### Screening of crystals that contain copper for a set minimum direct gap

Which of 8 crystals that contain copper has a minimum direct gap of 2.17 eV, within 0.08 eV? The minimum direct gap is calculated with LDA in CP2K, one candidate at a time. Below, the known mean atomic mass is given for each candidate.

| candidate | structure | mean atomic mass (u) |
|---|---|---|
| ScAlCu2O4 | C2/m | 32.88 |
| Ga2Cu2Se3S | C2 | 66.94 |
| CuBiF4 | R-3m | 58.09 |
| Zn2GaCuS4 | I-42m | 49.03 |
| Ga5CuSe8 | P-42m | 74.57 |
| AlCuO2 | R-3m | 30.63 |
| InCuBr4 | P2/m | 83.00 |
| KNa2CuO2 | I4mm | 30.10 |

Among crystals that contain copper, a higher mean atomic mass has mostly gone with a smaller minimum direct gap in earlier results. The search uses this as a guide.

The search begins with CuBiF4, which gives 0.73 eV. Too low. Next comes KNa2CuO2, whose mean atomic mass is lower at 30.10 u, and it gives 2.19 eV. That value lies within the tolerance, and the search among crystals ends here after two runs.